At which biaxial strain in the (001) plane does the static permittivity of TiO2 (I4_1/amd) come to 36, within 2? This is found out here by a series of calculations with PBEsol+D3(BJ), carried out in the unnamed code. The choice of settings is limited, since a run can be set up only at -2, -1, 0, +1 and +2 %.

First, the calculation is run at +2 %, giving 79. The first run was made at an end of the range, and the value obtained was too high. Only the settings on one side therefore remain, so 0 % is tried next. It gives 47. A straight line through the last two runs reaches the target at about −0.7 %. The nearest setting available is −1 %, where 41 is obtained. A linear estimate from the last two runs puts the target at about −1.8 %. Since the nearest setting that can be used is −2 %, the next run is made there. It gives 36. The difference from the target, 36, is now within the tolerance, so the search can be ended.